**Minimum direct gap of SiGeO4 (P2_1/c) as a function of strain along [001] under uniaxial stress**

Target: minimum direct gap of SiGeO4 (P2_1/c) equal to 3.07 eV (tolerance 0.01 eV). Varied: strain along [001] under uniaxial stress. Method: PBEsol, VASP. The data set contains runs at -1.5, -0.75, 0, +0.75 and +1.5 % and at no other settings.

Starting value: 2.98 eV at 0 %. The value is below the target, and the direction of change is not yet known. A second run at -0.75 % gives 3.02 eV. From the last two points, a straight line predicts the target at about -1.69 %. Running at -1.5 %, the nearest available value, gives 3.07 eV. With 3.07 eV at -1.5 %, the target of 3.07 eV is met after three runs.

The following table lists every run described above, in order of execution.

```
strain (%)  minimum direct gap (eV)
0                              2.98
-0.75                          3.02
-1.5                           3.07
```